Pressure needed for a given lattice parameter c in ZrHfSe4 (P-4m2)

The lattice parameter c of ZrHfSe4 (P-4m2) is to be brought to 6.5400 Å, within 0.0040 Å, by varying the pressure. Each run is a PBEsol calculation in VASP. Runs are possible only at the following settings: 0, 1, 2 and 3 GPa.

A first run at 0 GPa yields 6.6244 Å.
The result so far is too high. As pressure usually shortens the lattice parameters, the search moves to 1 GPa, which yields 6.5939 Å.
The last two runs give a linear estimate of about 2.8 GPa. At 3 GPa, the nearest available setting, the result is 6.5389 Å.
The target 6.5400 Å is met within the tolerance, and the search ends.

The table lists every run, in order of execution.

| pressure (GPa) | c (Å) |
|---|---|
| 0 | 6.6244 |
| 1 | 6.5939 |
| 3 | 6.5389 |